Using r2SCAN+D4 in VASP, we determine at which shear strain between [001] and [110] the minimum direct gap of Si3N4 (I-43d) comes to 4.853 eV, within 0.010 eV. Calculations are available only at the following settings: 0, +1.12, +2.25 and +3.38 %.

At +2.25 %, the starting point, the result is 4.764 eV. Too low so far. A second point is needed to see the direction, and the run at +3.38 % gives 4.663 eV. From the last two runs, a linear estimate places the target at roughly +1.3 %. The next run is at +1.12 %, the closest available setting, and yields 4.858 eV. This is within the tolerance, so the search ends here.